Locating the biaxial strain in the (100) plane at which ScTaO4 (P2/c) attains a given mean nearest-neighbour distance

To establish the biaxial strain in the (100) plane that gives ScTaO4 (P2/c) a mean nearest-neighbour distance of 1.970 Å (tolerance 0.001 Å), a series of PET-OMat-S calculations was performed with UPET 0.3.1. Runs are available at -0.8, 0, +0.8 and +1.6 % and at no other settings.

At +0.8 %, the initial run gave a value of 1.973 Å. It is known that stretching a crystal usually moves its atoms apart. With the current value too high, the search moved to -0.8 %, where the result was 1.967 Å. A straight line through the last two points reaches the target at about 0.00 %. The nearest available setting is 0 %, which gave 1.970 Å. With this value inside the tolerance, the search was concluded.